In this exercise we ask at which strain along the line at right angles to a shortest lattice vector under uniaxial stress the minimum direct gap of InBiSe3 (single layer) reaches 1.23 eV, within 0.01 eV. We answer the question with HSE06@PBE calculations in GPAW. The crystal structures used here had been relaxed beforehand with PBE. Keep in mind that runs are available only at 0, +1.2, +2.4 and +3.6 %, so the answer has to be one of these values.

We begin with a run at 0 %, which gives 1.10 eV.

Run one took an extreme setting and fell short. Settings on one side are all that is left. Trying +2.4 % gives 1.22 eV. The result is within the accepted tolerance, so we can stop.